Calculations with PBEsol in Quantum ESPRESSO were used to determine at which pressure the lattice parameter a of BaSrRu2O6 (Imm2) came to 5.52 Å, within 0.01 Å. The calculations were restricted to the settings 0, 5, 10 and 20 GPa, and no other values were accessible.

Starting at 10 GPa, the first result was 5.48 Å.

The value so far was too low. Since pressure usually shortens the lattice parameters, the next run used 5 GPa, which gave 5.52 Å. This was within the tolerance, and the search ended there.